Task: among 10 crystals that contain selenium, find one with a Debye temperature of 223.0 K, within 5.0 K. Each candidate is calculated in turn with SevenNet-0 in SevenNet 0.13.0. Earlier calculations give the volume per atom of each candidate. The table lists them.

```
candidate,volume per atom (Å³)
Li2Ga2SeS3 (C2),21.4
ZrTaSe2 (P-6m2),22.7
Ta2SeC (P-6m2),14.9
Ga4Ge2SeS (I-4),23.7
Cd8Te4SeS3 (P3m1),31.6
SnPb2Te2Se (Imm2),33.3
Ca3SnSe (Pm-3m),31.9
Mg4Ta2Se9 (P-3c1),23.5
Th4Se3SO4 (I4mm),19.0
SrEuSe2 (P4/mmm),30.4
```

For crystals that contain selenium, those with a larger volume per atom mostly have a lower Debye temperature. This guides the choice.

The calculation for Th4Se3SO4 comes first. It gives a Debye temperature of 277.8 K. The value is too high. A larger volume per atom should help, so we try Ga4Ge2SeS (23.7 Å³). It gives 176.9 K. Linear estimate for the volume per atom: about 21.6 Å³. Nearest remaining candidate: Li2Ga2SeS3, with 21.4 Å³. Result: 284.4 K. Draw a straight line through the last two results. It meets the target at a volume per atom of about 22.7 Å³. So we try ZrTaSe2, whose volume per atom is 22.7 Å³. It gives 224.7 K. This is the crystal we were looking for.